Among 10 crystals of space group Pmmm that contain silicon, we look for a density of states near the Fermi level of 0.483 states/eV per atom. A deviation of up to 0.006 states/eV per atom is accepted. Candidates are calculated one by one with LDA (VWN), using FLEUR. The structures used here come from an earlier relaxation with PBEsol. Known in advance: the mean atomic mass of each candidate. Here it is:

```
candidate   mean atomic mass (u)
Hf2TaNbSi4                  92.9
ZrTi2NbSi4                  49.0
Hf2TiNbSi4                  76.3
ZrTi2MoSi4                  49.4
Ti3NbSi4                    43.6
ZrTi2TaSi4                  60.0
ZrTi2PdSi4                  50.7
ZrTi2VSi4                   43.8
HfNb3Si4                    71.2
ZrNbSi2                     60.1
```

In crystals of space group Pmmm that contain silicon, mean atomic mass and density of states near the Fermi level mostly move in opposite directions: a higher mean atomic mass goes with a lower density of states near the Fermi level. Earlier results show this, and we use it here.

The first candidate is Hf2TiNbSi4. Its density of states near the Fermi level comes out at 0.512 states/eV per atom. The result is above the target. Next: a crystal with a higher mean atomic mass, namely Hf2TaNbSi4 (92.9 u). Result: 0.477 states/eV per atom. That matches the target. The search stops here.